## Selection of a crystal with a specified transverse speed of sound from crystals of space group Imm2 that contain phosphorus

Among 11 crystals of space group Imm2 that contain phosphorus, one with a transverse speed of sound of 3.93 km/s, within 0.07 km/s, was sought. The transverse speed of sound was calculated for one candidate at a time with MACE at the MACE-MPA-0 level. The mean nearest-neighbour distance of each candidate is known from earlier calculations and is listed below.

```json
[
  {"candidate": "Ta3As2P", "mean nearest-neighbour distance (Å)": 2.55},
  {"candidate": "AlGa4As4P", "mean nearest-neighbour distance (Å)": 2.44},
  {"candidate": "Al3AsP2", "mean nearest-neighbour distance (Å)": 2.39},
  {"candidate": "Al3SbP2", "mean nearest-neighbour distance (Å)": 2.42},
  {"candidate": "In3As2P", "mean nearest-neighbour distance (Å)": 2.61},
  {"candidate": "VMoP2", "mean nearest-neighbour distance (Å)": 2.39},
  {"candidate": "Al4InAs2P3", "mean nearest-neighbour distance (Å)": 2.42},
  {"candidate": "Ga3As2P", "mean nearest-neighbour distance (Å)": 2.42},
  {"candidate": "B3P2N", "mean nearest-neighbour distance (Å)": 1.75},
  {"candidate": "Al3As2P", "mean nearest-neighbour distance (Å)": 2.41},
  {"candidate": "Ga5As3P2", "mean nearest-neighbour distance (Å)": 2.41}
]
```

Since, for crystals of space group Imm2 that contain phosphorus, a larger mean nearest-neighbour distance has mostly been accompanied by a lower transverse speed of sound in earlier results, candidates are chosen with this in view.

For Ga5As3P2, calculated first, the result was 2.94 km/s. The value falls short of the target. Accordingly, Al3AsP2, whose mean nearest-neighbour distance is smaller at 2.39 Å, was calculated next and yielded 3.89 km/s. This crystal meets the tolerance and is recorded as the result of the search, which required two runs.